Sought is the biaxial strain in the (0001) plane at which Mo3PC2 (R32) has a volume per atom of 11.93 Å³ (within 0.03 Å³). Calculations with PET-OMat-S in UPET 0.3.1 are used for this. No settings other than -1, 0, +1 and +2 % are accessible for the runs.

At 0 %, a value of 11.84 Å³ is found in the first run. Because stretching a crystal usually gives it more volume, a value that is too low indicates on which side the next setting should lie. The setting +1 % was taken and yielded 12.00 Å³. Since no setting lies between 0 % and +1 %, and neither of their results is within the tolerance of the target, the search stops here. The target of 11.93 Å³ is bracketed by the two results. The closest result is 12.00 Å³, at +1 %, and a straight-line estimate gives about +0.6 % for 11.93 Å³.